Using PET-OMAD-S in UPET, we search for the share of Ga replaced by Al at which the lattice parameter a of Sc3Ga2N5 (I4/mmm) equals 3.077 Å, give or take 0.002 Å. Calculations are available only at 0, 25, 50, 75 and 100 %, so the answer has to be one of these settings.

The search opens with a run at 0 %, which gives 3.108 Å. Starting from the end of the range gave a value that was too high. That leaves settings on one side only. With 25 % the result is 3.096 Å. Fitting a straight line to the last two runs puts the target at about 65 %. We take 75 %, as close as we can get, and find 3.077 Å. Since this is within the tolerance of the target value, the search is complete after three runs.